At which thickness of a film with (001) faces does the band gap of Na3PS4 (I-43m) come to 2.342 eV, within 0.020 eV? This was answered with PBEsol calculations in GPAW. Runs were possible only at 6.9, 10.4, 13.8 and 17.3 Å.

Run 1 was made at 17.3 Å and gave 2.268 eV. An initial value below the target, obtained at the limit of the range, left settings on only one side to try. Next was 10.4 Å: 2.443 eV. Since the results at 10.4 Å and 17.3 Å bracketed the target, 13.8 Å was tried next and gave 2.345 eV. That met the target of 2.342 eV within the tolerance, which closed the search.

The runs were carried out in the following order.

```
thickness (Å),band gap (eV)
17.3,2.268
10.4,2.443
13.8,2.345
```